Among 8 crystals of the Cu3Au type, we look for one with a maximum zone-centre phonon frequency without LO shift within 6.0 cm⁻¹ of 250.3 cm⁻¹. Calculations with PET-OMAD-S in UPET are run for one candidate at a time. From earlier calculations we know the volume per atom of each candidate. These values are collected below.

```json
[
  {"candidate": "La3Sn", "volume per atom (Å³)": 30.2},
  {"candidate": "MgAg3", "volume per atom (Å³)": 16.9},
  {"candidate": "Ni3Pb", "volume per atom (Å³)": 13.2},
  {"candidate": "LaTl3", "volume per atom (Å³)": 27.7},
  {"candidate": "Pt3Pb", "volume per atom (Å³)": 16.8},
  {"candidate": "Ni3Ge", "volume per atom (Å³)": 10.9},
  {"candidate": "LaPd3", "volume per atom (Å³)": 17.6},
  {"candidate": "Pd3Pb", "volume per atom (Å³)": 16.5}
]
```

Earlier results for crystals of the Cu3Au type show that those with a larger volume per atom mostly have a lower maximum zone-centre phonon frequency without LO shift. This guides the choice.

For the first candidate, La3Sn, the calculation gives 108.1 cm⁻¹. Since the value is too low, we choose Pd3Pb, whose volume per atom is smaller, at 16.5 Å³. Its result is 178.6 cm⁻¹. This is too low, so the next candidate should have a smaller volume per atom: Ni3Ge, with 10.9 Å³. It gives 292.6 cm⁻¹. The linear estimate from the last two results is a volume per atom of about 13.0 Å³. Of the crystals left, Ni3Pb, at 13.2 Å³, is nearest, and it gives 226.7 cm⁻¹. The search therefore ends without a match. Taken together, the results so far and the rule that guided the search place the volume per atom of the wanted crystal between 10.9 Å³ and 13.2 Å³, yet none of the untried candidates falls in that range. The nearest value came from Ni3Pb, at 226.7 cm⁻¹. This conclusion rests on four runs.